The question is which of 13 crystals of three elements has a Young's modulus of 74.7 GPa, within 3.0 GPa. It is answered by calculating the Young's modulus of the candidates one by one, with LDA in CP2K 2026.2.

The volume per atom of each candidate is known from earlier calculations and is listed in the following table.

| candidate | structure | volume per atom (Å³) |
|---|---|---|
| BiBrO | P4/nmm | 20.04 |
| Pb3Se2S | Immm | 26.19 |
| Al2GaSb3 | I-4m2 | 28.19 |
| GeBi2I2 | R-3m | 32.51 |
| HgZnTe2 | P3m1 | 30.52 |
| SiGe2Pb | P-4m2 | 24.49 |
| Cr3InN | Pm-3m | 11.33 |
| ZnNiSn2 | P-3m1 | 18.10 |
| Ga2SeS | P-6m2 | 22.17 |
| Al4SbAs3 | Pm-3m | 19.05 |
| Cd4Te3Se | Pmm2 | 31.96 |
| MgHgS2 | R3m | 23.57 |
| ScSbO4 | I4_1/amd | 12.60 |

Earlier results for crystals of three elements show that those with a larger volume per atom mostly have a lower Young's modulus. This is used to guide the choice of the next candidate.

The first candidate is ScSbO4, for which a Young's modulus of 113.4 GPa is obtained. The result lies above the target. For this reason ZnNiSn2 is taken next, as its volume per atom is larger (18.10 Å³). A value of 110.3 GPa is obtained. The value is too high. The next candidate is therefore BiBrO, whose volume per atom of 20.04 Å³ is larger, and 74.9 GPa is found for it. The crystal that was sought has thus been found.